To find the thickness of a film with (110) faces at which the band gap of HgS (zinc blende) comes to 1.455 eV (within 0.050 eV), I did a series of r2SCAN calculations with VASP. Only 4.2, 8.3, 12.5 and 16.7 Å are available as settings for these runs.

The first run, at 16.7 Å, gave 0.516 eV.
Because the starting run was at the edge of the settings and fell short, the candidates narrowed to one side. Running 12.5 Å gave 0.710 eV.
Right direction, not far enough. Going on to 8.3 Å gave 1.000 eV.
The step was in the right direction but too short, so the next run was at 4.2 Å, giving 1.468 eV.
That was close enough, so the search ended after four runs.